Among 10 crystals that contain phosphorus, a shear modulus of 49.3 GPa, within 2.0 GPa, is sought. Each candidate is calculated in turn with SevenNet-l3i5 in SevenNet. For each candidate, the formation energy from earlier calculations is:

| candidate | formation energy (eV/atom) |
|---|---|
| In5SbAs3P (R3m) | -0.1906 |
| AlGaIn4As5P (Cm) | -0.2962 |
| Zn3Si2GeP6 (P31m) | -0.1930 |
| MgSnP2 (P3m1) | -0.2799 |
| Ga2InAsP2 (Cm) | -0.3415 |
| GaIn5SbAs4P (Cm) | -0.2174 |
| Nb4As3P (C2) | -0.7612 |
| TaNbAsP (Imm2) | -0.7978 |
| GaAlP2 (P-4m2) | -0.5352 |
| GaIn5Sb4AsP (Cm) | -0.1560 |

Within crystals that contain phosphorus, earlier results show formation energy and shear modulus mostly moving in opposite directions, a higher formation energy with a lower shear modulus. This guides the search. For Nb4As3P, the first candidate, the shear modulus is 80.1 GPa. The value lies above the target, so Ga2InAsP2 is chosen for its higher formation energy, -0.3415 eV/atom. It yields 35.4 GPa. The last two results, joined by a straight line, suggest a formation energy of about -0.4720 eV/atom. The nearest candidate still available is GaAlP2 at -0.5352 eV/atom. It gives 40.6 GPa. After three runs, no crystal was found. The results so far and the guiding rule place the formation energy of the wanted crystal between -0.7612 eV/atom and -0.5352 eV/atom. None of the remaining candidates lies in this interval. The nearest value was that of GaAlP2, 40.6 GPa.